The task is to bring the volume per atom of ZrTi6N7 (C2/m) to 9.59 Å³, within 0.02 Å³, by changing the biaxial strain in the (001) plane. Each run is a PBEsol calculation in Quantum ESPRESSO. Only a fixed set of settings can be used. These are -1.6, -0.8, 0, +0.8 and +1.6 %.

We begin with 0 % and obtain 9.68 Å³.

From physics we know that stretching a crystal usually gives it more volume. The current value is too high, so we move to -1.6 %. The result is 9.47 Å³.

A linear estimate puts the target at about -0.69 %. We choose the nearest setting, -0.8 %. The run gives 9.58 Å³.

It is within the tolerance. So three runs were enough to reach the target.